From a set of 14 crystals that contain gallium, a crystal with a volume per atom of 12.42 Å³, allowing a deviation of 0.60 Å³, is to be found. Each candidate is calculated individually in VASP 6.6.1 at the PBE level.

For all candidates, the mean atomic mass is available in advance, as listed below.

| candidate | structure | mean atomic mass (u) |
|---|---|---|
| LuGaAg2O4 | P-1 | 65.55 |
| Ga3InN4 | P-6m2 | 47.50 |
| CaGa9Ni2 | P6/mmm | 65.41 |
| Al5GaP5N | Cm | 31.13 |
| AlGaSbAs | Pmm2 | 73.35 |
| Al4GaSb5 | Cm | 78.65 |
| VGa2NiMo | Cmce | 69.01 |
| YGa3Ni2 | P6/mmm | 69.24 |
| Ga4In2As5P | Pm | 76.18 |
| Ga4InSb3As2 | R3m | 90.88 |
| TaGaGeC | R3m | 83.83 |
| Hf8Al3Ga | P422 | 131.55 |
| Hf4Ga5Ni | P4/m | 112.13 |
| GaFe3 | Fm-3m | 59.31 |

Among crystals that contain gallium, earlier results show that the volume per atom is mostly larger where the mean atomic mass is higher. The candidates are chosen with this in mind.

For CaGa9Ni2, the first candidate, the calculated volume per atom is 17.90 Å³. A lower mean atomic mass is sought in the next candidate because the last result lies above the target. This leads to Ga3InN4, with 47.50 u, which gives 12.65 Å³. This crystal is therefore accepted as the one looked for, and the search is concluded.